### A target volume per atom among crystals that contain arsenic

Which of 12 crystals that contain arsenic has a volume per atom of 14.30 Å³, within 0.70 Å³, is determined by calculating the volume per atom for one candidate at a time with r2SCAN in the unnamed plane-wave code. Known values of mean atomic mass for all candidates are given in the following table.

| candidate | mean atomic mass (u) |
|---|---|
| As2S (I4_1/amd) | 61 |
| SrCu2As2 (I4/mmm) | 73 |
| GaB2As3 (I-4m2) | 53 |
| SbAs (zinc blende) | 98 |
| In4SbAs3 (P-4m2) | 101 |
| Al4AsN3 (P-43m) | 28 |
| TiAs (CsCl type) | 61 |
| B2BiAs (P-4m2) | 76 |
| B4As3N (Amm2) | 35 |
| Ga4AsN3 (P-43m) | 49 |
| NbAs2 (C2/m) | 81 |
| GaIn3As4 (I-42m) | 89 |

Among crystals that contain arsenic, a higher mean atomic mass has mostly gone with a larger volume per atom in earlier results. The choice of candidate is guided by this.

The search starts with As2S, which gives 19.97 Å³. With the result too high, Ga4AsN3 is calculated next, as its mean atomic mass of 49 u is lower. The value obtained is 13.83 Å³. The crystal sought is thereby found, and no further candidates are examined.